## Density of TiNi4SiO8 (F-43m) as a function of share of Ni replaced by Zn

The density of TiNi4SiO8 (F-43m) depends on the share of Ni replaced by Zn. The setting at which it reaches 5.180 g/cm³, within 0.020 g/cm³, is located here by calculations with rigid-ion Morse in LAMMPS. Only the settings 0, 25, 50, 75 and 100 % are accessible to calculation.

A first calculation at 75 % yields 5.443 g/cm³. This is too high. Since a single run does not show in which direction to proceed, a second run is made at 25 %. It gives 5.263 g/cm³.

On a linear estimate from the preceding two runs, the target should be met near 2 %. The next run is at 0 %, the nearest setting available, and gives 5.175 g/cm³. This result agrees with the target of 5.180 g/cm³ within the tolerance, and the search ends after three runs.